### Picking a crystal by density from among crystals that contain chromium

We have 16 crystals that contain chromium, and we want the one whose density comes to 7.4 g/cm³, give or take 0.4 g/cm³. Each candidate gets its own PBE calculation in VASP 6.6.1. We don't have to calculate the mean atomic mass. It is already known for all candidates:

```
candidate         structure  mean atomic mass (u)
CrSiB3     cubic perovskite                    23
Cr3O               P6_3/mmc                    43
Cr5Ru                 F-43m                    60
Cr3As2                 R-3m                    61
Hf3CrF                Pm-3m                   121
Cr2Cd          antifluorite                    72
TaCrS3     cubic perovskite                    66
NaCr              CsCl type                    37
RbCrCl3    cubic perovskite                    49
Cr3W             Cu3Au type                    85
Nb3Cr                 Fm-3m                    83
KCr               CsCl type                    46
CrF2              CdI2 type                    30
CrW3             Cu3Au type                   151
Ta2Cr           cubic Laves                   138
NaCr                 P4/mmm                    37
```

We can use a trend from earlier results: among crystals that contain chromium, the mean atomic mass and the density mostly rise together. So when the density should be higher, we pick a candidate whose mean atomic mass is higher.

1. The first candidate is CrF2, which gives 3.3 g/cm³.
2. This is below the target. The next crystal is Cr2Cd, whose mean atomic mass of 72 u is higher. It gives 5.2 g/cm³.
3. A straight line through the two latest results crosses the target at a mean atomic mass of about 121 u. So we pick Hf3CrF, with 121 u, and get 11.2 g/cm³.
4. From the last two results, a straight line says we need a mean atomic mass of roughly 90 u. Among the remaining crystals, Cr3W is nearest with 85 u. Its result is 10.8 g/cm³.
5. Too high. Nb3Cr, whose mean atomic mass is 83 u, is lower in mean atomic mass and gives 8.3 g/cm³.

After five runs, the picture is this. Based on our results and the rule behind the search, the wanted crystal should have a mean atomic mass between 72 u and 83 u. When we check the untried candidates, not one of them has a mean atomic mass in that interval. So we close the search without finding it. For reference, the closest value we saw was Nb3Cr's, 8.3 g/cm³.